One candidate at a time, PET-MAD-S 1.6 calculations in UPET 0.3.1 give the maximum zone-centre phonon frequency without LO shift of 12 crystals that contain lithium, until one reaches 620.1 cm⁻¹ within 20.0 cm⁻¹.

Known values of the mean atomic mass for the candidates:

| candidate | mean atomic mass (u) |
|---|---|
| LiAg3Br4 (C2/m) | 81.3 |
| LiPbAs (P4_2/mmc) | 96.4 |
| Li2WGeO6 (P4/m) | 36.6 |
| Li3AuI4 (I4/mmm) | 90.7 |
| LiTa2SbN4 (I-4m2) | 68.3 |
| Li2CuBr3 (P-3m1) | 52.9 |
| LiAuS (P6_3/mmc) | 78.7 |
| LiBe2Ge2 (P4/nmm) | 34.0 |
| LiAlPtSn (F-43m) | 86.9 |
| Li4CuAsF3 (P6/mmm) | 24.8 |
| LiLaGa3 (I-4m2) | 71.0 |
| Li2CuSb (Heusler) | 49.8 |

Earlier results for crystals that contain lithium show that those with a higher mean atomic mass mostly have a lower maximum zone-centre phonon frequency without LO shift, which guides the choice.

The first candidate is LiAuS, with a maximum zone-centre phonon frequency without LO shift of 246.2 cm⁻¹. Too low, so we move to a lower mean atomic mass: LiBe2Ge2, with 34.0 u, gives 617.5 cm⁻¹. This is within tolerance of the target, 620.1 cm⁻¹, so this crystal is the one sought. The search took two runs.